For HgPt5P (P4/mmm), I look for the biaxial strain in the (001) plane at which the density comes to 17.328 g/cm³, within 0.020 g/cm³, using SevenNet-l3i5 in SevenNet. Keep in mind that the setup allows 0, +1.2, +2.4 and +3.6 % and nothing else.

The first run, at 0 %, gives 17.495 g/cm³. The value so far is too high. Since stretching a crystal usually lowers its density, I move to +2.4 %, which gives 17.165 g/cm³. Going by a straight line through the last two points, the target lies at about +1.2 %. So I take +1.2 %, the nearest setting, which gives 17.330 g/cm³. This meets the target 17.328 g/cm³ within the tolerance, so no further runs are needed.

Here are all of those runs in one table, in the order I made them.

| strain (%) | density (g/cm³) |
|---|---|
| 0 | 17.495 |
| 2.4 | 17.165 |
| 1.2 | 17.330 |